Locating the pressure at which Ge5Sn3 (Pm) attains a given volume per atom

Using r2SCAN in the unnamed plane-wave code, we determined the pressure required for the volume per atom of Ge5Sn3 (Pm) to equal 26.821 Å³ within 0.040 Å³. Runs are available at 0, 0.5, 1 and 2 GPa and at no other settings.

At 0 GPa, the initial run gave a value of 27.282 Å³. The next setting, 1 GPa, was selected on physical grounds: the value so far was too high, and pressure lowers the volume per atom. This run gave 26.824 Å³. With this value inside the tolerance, the search was concluded.